Which of the crystals of two elements has the Debye temperature we need

Here is how I searched 12 crystals of two elements for a Debye temperature of 746.61 K, to within 10.00 K. Each candidate was calculated separately with r2SCAN in the unnamed plane-wave code.

For each candidate, the volume per atom is known from calculations done before:

| candidate | structure | volume per atom (Å³) |
|---|---|---|
| NbRh3 | Cu3Au type | 14.45 |
| NbMo | P4/nmm | 16.70 |
| Si3Ge | P2/m | 20.73 |
| FeS2 | Pa-3 | 13.15 |
| TaGe | rock salt | 17.86 |
| TaRh3 | Cu3Au type | 14.42 |
| TiRu | CsCl type | 14.42 |
| SiSn | rock salt | 22.15 |
| NiSb | NiAs type | 17.12 |
| MoO3 | P4/nmm | 14.21 |
| SiSn | P-6m2 | 27.15 |
| ThPt2 | cubic Laves | 19.78 |

Among crystals of two elements, a larger volume per atom has mostly gone with a lower Debye temperature in earlier results. I let that steer which candidate to try.

I began with NbRh3 and found a Debye temperature of 502.45 K. That was too low. I tried MoO3 next, with a volume per atom of 14.21 Å³, which is smaller, and found 566.38 K. As the last result was too low, the search moved to a smaller volume per atom and took FeS2 (13.15 Å³), giving 741.17 K. So this one fits, and I did not need to look further.